**Matching a wanted mean nearest-neighbour distance within a set of crystals that contain yttrium**

Among 11 crystals that contain yttrium, one with a mean nearest-neighbour distance of 2.071 Å, within 0.040 Å, is sought. Calculations with r2SCAN in VASP are run one candidate at a time.

All candidates have a known mean atomic mass. The table gives these values.

```json
[
  {"candidate": "YScB2O6 (R-3)", "mean atomic mass (u)": 25},
  {"candidate": "La3YO6 (Pm)", "mean atomic mass (u)": 60},
  {"candidate": "Y3Mg3AgAu2 (Amm2)", "mean atomic mass (u)": 93},
  {"candidate": "Lu2Y2S3O3 (C2)", "mean atomic mass (u)": 67},
  {"candidate": "YAl2Cu3O6 (C2/m)", "mean atomic mass (u)": 36},
  {"candidate": "LuY2AlN (P4/mmm)", "mean atomic mass (u)": 79},
  {"candidate": "Y4AsPSe3 (P-6m2)", "mean atomic mass (u)": 78},
  {"candidate": "Y4HfTi2SnO14 (C2/m)", "mean atomic mass (u)": 44},
  {"candidate": "Y4AlGaSb6 (Pm)", "mean atomic mass (u)": 99},
  {"candidate": "YScAl2N4 (P4/mmm)", "mean atomic mass (u)": 30},
  {"candidate": "Y3Al3Ni2Pd (P-6)", "mean atomic mass (u)": 63}
]
```

Among crystals that contain yttrium, a higher mean atomic mass mostly goes with a larger mean nearest-neighbour distance. This follows from earlier results and guides the search. The first candidate is Y3Mg3AgAu2. Its mean nearest-neighbour distance comes out at 2.878 Å. The result is above the target. The next choice is Y4HfTi2SnO14, with a lower mean atomic mass of 44 u. It gives 2.049 Å. This crystal meets the target. The search took two runs.